# Biaxial strain in the (001) plane as a means of setting the volume per atom of Mg3ZnO4 (I4/mmm)

The aim here is to find the biaxial strain in the (001) plane for which Mg3ZnO4 (I4/mmm) has a volume per atom of 9.578 Å³, within 0.020 Å³, using PBEsol calculations in Quantum ESPRESSO. Runs are limited to 0, +1.2, +2.4 and +3.6 %, and no intermediate settings are available.

At 0 %, the starting point, the result is 9.449 Å³. Physically, stretching a crystal usually gives it more volume. As the value so far is too low, the next run was made with +1.2 %, which yields 9.589 Å³. With 9.589 Å³ at +1.2 %, the target is reached, and the search stops after two runs.